Calculations with r2SCAN+D3(BJ) in VASP 6.6.1 were used to establish the pressure at which ZnSn2O3 (P4/nmm) attained a mean nearest-neighbour distance of 2.148 Å, with a tolerance of 0.001 Å. The grid of settings comprised 0, 0.5, 1 and 2 GPa only.

Starting at 1 GPa, we obtained 2.145 Å. The result was too low. It is known that pressure usually brings the atoms closer together. The search therefore moved to 0.5 GPa, and this run gave 2.148 Å. The value was within the tolerance, and the search was complete after two runs.